# How to set the strain along [0001] under uniaxial stress so that SiC (P6_3mc) reaches a chosen band gap

At what strain along [0001] under uniaxial stress does SiC (P6_3mc) reach a band gap of 2.98 eV, to within 0.01 eV? Calculations with HSE06 in Quantum ESPRESSO can settle this. Before these calculations, the structures had been relaxed with a different method, PBE. The settings available are 0, +1, +2 and +3 %. No other values can be run.

I started at +2 %, which gives 3.05 eV. Too high, but a single run doesn't show the trend. A second run at +1 % gives 3.13 eV. From the last two results, a straight line hits the target at roughly +2.9 %. The nearest setting, +3 %, gives 2.98 eV. The result is within the tolerance around the target, which ends the search after three runs.

Here is the full list of runs, in the order I ran them:

```
strain (%)  band gap (eV)
2                    3.05
1                    3.13
3                    2.98
```